A search was made among 9 point defects in crystals that contain tin for a change in volume per atom of -2.149 %, within 0.100 %, with each candidate calculated in turn using vdW-DF-C09 in SIESTA 5.4.2. For each candidate, the distance to the site's neighbours obtained in earlier calculations is listed in the table that follows.

```
candidate  crystal structure                      defect  mean distance to neighbours (Å)
BaSnF4                P4/nmm  Pb-doped, cell of 24 atoms                             2.35
Si5GeSn4                  Cm                    12.5% Sb                             2.68
ZrSnS4                  P3m1                    4.17% As                             2.68
SnS2                I4_1/amd  Rh-doped, cell of 24 atoms                             2.39
SnO2                    Pa-3  Ta-doped, cell of 24 atoms                             2.02
SiGe5Sn2                P3m1                    12.5% In                             2.58
Sn2TeSeS2               P3m1  In-doped, cell of 24 atoms                             2.72
Zn2SiSnN4                 Pc                      25% Al                             1.90
Sn2H2S                  C2/m   F-doped, cell of 30 atoms                             3.00
```

The choice of candidates was guided by earlier results for point defects in crystals that contain tin, in which the change in volume per atom was mostly smaller where the distance to the site's neighbours was larger.

1. Starting with ZrSnS4 with 4.17% As, the calculation gave -0.334 %.
2. The value lay above the target, so the search moved to a larger distance to the site's neighbours. For F-doped Sn2H2S, with 3.00 Å, the calculation gave -2.177 %.

This result identified the crystal that had been sought, after two runs.